We want to know at what strain along [001] under uniaxial stress the volume per atom of NbCoCu (Imma) comes to 13.351 Å³, give or take 0.010 Å³. To find out, we run PET-OMat-S in UPET. The settings we are able to run are -2.4, -1.2, 0, +1.2 and +2.4 %, and no others.

We start at 0 % and get 13.302 Å³. A value that is too low has to be corrected, and because stretching a crystal usually gives it more volume, the correction means going to +2.4 %. That run gives 13.409 Å³.

From the last two runs, a linear estimate puts the target at roughly +1.1 %. We run at +1.2 %, as close as we can get, and obtain 13.353 Å³. That is close enough to 13.351 Å³, and the search ends after three runs.